Choosing the thickness of a film with (10-10) faces that gives ZnTe (wurtzite) a wanted band gap

We look for the thickness of a film with (10-10) faces at which ZnTe (wurtzite) has a band gap of 1.68 eV. A deviation of up to 0.03 eV is accepted. The calculations use PBEsol in Quantum ESPRESSO 7.5. Calculations are available only at 3.7, 7.4, 11.1 and 14.8 Å.

At 3.7 Å, the first run gives 2.23 eV. With the starting setting at the edge of what is available and its result above the target, the search can only proceed in one direction. It moves to 11.1 Å, where the calculation returns 1.69 eV. That meets the target of 1.68 eV. No further runs are needed.